## Working out the thickness of a film with (11-20) faces needed for a given minimum direct gap in ZnTe (wurtzite)

We used VASP with PBEsol to work out which thickness of a film with (11-20) faces gave ZnTe (wurtzite) a minimum direct gap of 2.270 eV, allowing 0.040 eV either way. Only the settings 4.3, 6.4, 8.6 and 10.7 Å are admissible for the calculations.

Our first try was at 4.3 Å, which came out at 2.748 eV. That first run, at the outermost setting, gave a value that was too high. Nothing lay past it, so we went the other way to 8.6 Å, and the result was 2.122 eV. With the target caught between the runs at 4.3 Å and 8.6 Å, the next step was 6.4 Å, between them. The result was 2.258 eV. That was within the tolerance, so we stopped there.